**Finding a crystal with a set elastic constant C44 among crystals of three elements**

In this section I try to find which of 11 crystals of three elements has an elastic constant C44 of 127.51 GPa to within 5.00 GPa, calculating the elastic constant C44 of one candidate after another with PET-OMat-S in UPET. Earlier calculations provide the volume per atom of all the candidates, and these values are collected in the following table.

| candidate | volume per atom (Å³) |
|---|---|
| NiCuSn (P3m1) | 16.0 |
| HgCdTe2 (P-4m2) | 36.7 |
| VCrBi2 (P-3m1) | 23.1 |
| CoPdSi4 (P4/mmm) | 14.3 |
| NbCoB (P-62m) | 11.1 |
| MgCuS2 (P-4m2) | 20.4 |
| In4Sb3P (P3m1) | 34.0 |
| MgHgS2 (R3m) | 24.9 |
| Nb2W2C3 (I4/mmm) | 12.2 |
| TiAl2Pt (Heusler) | 15.2 |
| ZrTaGe2 (R-3m) | 19.3 |

Previous results for crystals of three elements reveal a tendency for a larger volume per atom to accompany a lower elastic constant C44, and the candidates were chosen with this in mind.

I started with NiCuSn, and its elastic constant C44 comes out as 15.70 GPa. Because the last result is too low, Nb2W2C3 was taken next, as its volume per atom of 12.2 Å³ is smaller, and the calculation gives 130.67 GPa. That is within the tolerance, which identifies this crystal as the one being searched for.